## Search among crystals of space group P-43m for a target effective hole mass

Among 11 crystals of space group P-43m, one with an effective hole mass of 0.240 mₑ is sought. The tolerance is 0.060 mₑ. Calculations use PBEsol in VASP and cover one candidate per run.

Input data: the minimum direct gap of each candidate, from earlier calculations.

```
candidate	minimum direct gap (eV)
Ti4PdPt3Ge4	0.872
Mg3CdTe4	1.807
Mg3CdS4	2.619
Na2Cd3Te4	0.902
Mg3CdSe4	1.931
Si3Ge5	0.438
LuSc3N4	2.271
Na2Cd3S4	1.347
TiSi3O8	2.738
Al4SbAs3	0.629
Na3LiI4	3.792
```

For crystals of space group P-43m, earlier results link the minimum direct gap to the effective hole mass. A larger minimum direct gap mostly means a larger effective hole mass. Candidates are chosen accordingly.

1. First, Mg3CdTe4 is tried. Its effective hole mass is 0.340 mₑ.
2. Since the value is too high, Na2Cd3S4 follows. Its minimum direct gap of 1.347 eV is smaller. The calculation gives 0.446 mₑ.
3. Na2Cd3S4 did not bring the result closer. The minimum direct gap is only a rough guide. Since the value is too high, Ti4PdPt3Ge4 follows. Its minimum direct gap of 0.872 eV is smaller. The calculation gives 0.698 mₑ.
4. The rule of thumb fails for Ti4PdPt3Ge4. Its result lies further from the target. Other factors besides the minimum direct gap matter. Since the value is too high, Si3Ge5 follows. Its minimum direct gap of 0.438 eV is smaller. The calculation gives 0.126 mₑ.
5. Linear estimate: minimum direct gap of about 0.524 eV. Nearest remaining candidate: Al4SbAs3, at 0.629 eV. Result: 0.198 mₑ.

This crystal matches the target of 0.240 mₑ. The search is complete after five runs.